### Thickness of a film with (110) faces and the density of states near the Fermi level of InRh (CsCl type)

At which thickness of a film with (110) faces does the density of states near the Fermi level of InRh (CsCl type) equal 0.395 states/eV per atom, within 0.008 states/eV per atom? The question is answered by PBEsol calculations in GPAW. Runs are restricted to the settings 6.8, 9, 11.3 and 13.5 Å.

A first calculation at 9 Å gives a value of 0.504 states/eV per atom. The result exceeds the target, but one run does not indicate the direction of change. A second run at 11.3 Å gives 0.410 states/eV per atom.

Since the last step moved toward the target without reaching it, the setting is taken further, to 13.5 Å, giving 0.391 states/eV per atom. This satisfies the tolerance. In total the search comprised three runs.